### Matching a target shear modulus among crystals that contain bismuth

Which of 10 crystals that contain bismuth had a shear modulus of 9 GPa, to within 1 GPa, was determined by calculating one candidate at a time with SevenNet-0 in SevenNet 0.13.0.

Values of the mean nearest-neighbour distance, taken from earlier calculations, were available for all candidates and are listed below.

| candidate | structure | mean nearest-neighbour distance (Å) |
|---|---|---|
| TlBiTe2 | R-3m | 3.2530 |
| Ba3SrBiSb | Imm2 | 3.5299 |
| LaAl2BiO6 | P-3m1 | 1.9803 |
| CsRbBi2F8 | P2/m | 2.4298 |
| Bi2O3 | P-3m1 | 2.4149 |
| NaTi4BiO8 | R3m | 2.0259 |
| Bi4PBrO4 | C2/m | 2.4661 |
| K2NbBiO6 | P4/mmm | 2.2131 |
| Ca8Bi3SbO2 | Amm2 | 2.7200 |
| NaBiO2 | R-3m | 2.4657 |

The choice of candidates followed earlier results for crystals that contain bismuth, in which a larger mean nearest-neighbour distance mostly came with a lower shear modulus.

1. The search started with K2NbBiO6, for which the result was 79 GPa.
2. This was too high, so a crystal with a larger mean nearest-neighbour distance came next: Ba3SrBiSb, with 3.5299 Å. It gave 9 GPa.

With this result, the crystal that had been sought was found after two runs.